# A search for a wanted Fermi velocity among crystals that contain boron

We search 8 crystals that contain boron for one with a Fermi velocity of 5.684 ×10⁵ m/s. A deviation of up to 0.300 ×10⁵ m/s is accepted. Each candidate is calculated in turn with vdW-DF-C09 in SIESTA 5.4.2. Earlier calculations give the volume per atom of each candidate. The table lists them.

| candidate | volume per atom (Å³) |
|---|---|
| MoB (Cmcm) | 10.26 |
| ZrHfB2 (P4/mmm) | 14.15 |
| GaBPN (P3m1) | 13.01 |
| BSbP2 (P3m1) | 17.91 |
| BSbN2 (R3m) | 10.91 |
| BSbAsP (R3m) | 18.64 |
| InBSbAs (R3m) | 21.43 |
| CrB (Cmcm) | 8.20 |

Among crystals that contain boron, a larger volume per atom mostly goes with a higher Fermi velocity. Earlier results show this. We use it to choose the next candidate.

We start with BSbP2. The calculation gives 11.777 ×10⁵ m/s.

Since the result is too high, the next candidate has a smaller volume per atom. It is MoB, whose volume per atom is 10.26 Å³. The calculation gives 5.821 ×10⁵ m/s.

The value for MoB is 5.821 ×10⁵ m/s. This meets the target of 5.684 ×10⁵ m/s.